Goal: a maximum zone-centre phonon frequency without LO shift of 803 cm⁻¹, within 20 cm⁻¹, among 11 crystals of three elements. One candidate per run, calculated with r2SCAN+D3(BJ) in the unnamed plane-wave code.

Earlier calculations give the bulk modulus of each candidate:

| candidate | bulk modulus (GPa) |
|---|---|
| Al3AsP2 (P3m1) | 88 |
| Ba6GaN5 (P6_3/mcm) | 58 |
| ZrGeO4 (Cmmm) | 234 |
| W4TeS7 (P3m1) | 60 |
| Hg3SeS2 (Imm2) | 58 |
| LiCuS (half-Heusler) | 78 |
| MoSiSn (P3_212) | 174 |
| MgCdCl4 (C2/m) | 23 |
| WMoO4 (Cm) | 111 |
| Lu2Zr2O7 (Fd-3m) | 185 |
| HfGeO4 (Cmmm) | 242 |

Among crystals of three elements, earlier results show that a higher bulk modulus mostly goes with a higher maximum zone-centre phonon frequency without LO shift. This guides the choice of candidates. MoSiSn comes first and gives 342 cm⁻¹. This is too low, so the next candidate has a higher bulk modulus: HfGeO4, with 242 GPa. It gives 828 cm⁻¹. The linear estimate from the last two results is a bulk modulus of about 239 GPa. The closest candidate left is ZrGeO4, at 234 GPa, which gives 814 cm⁻¹. With this crystal the target 803 cm⁻¹ is met, and the search ends after three runs.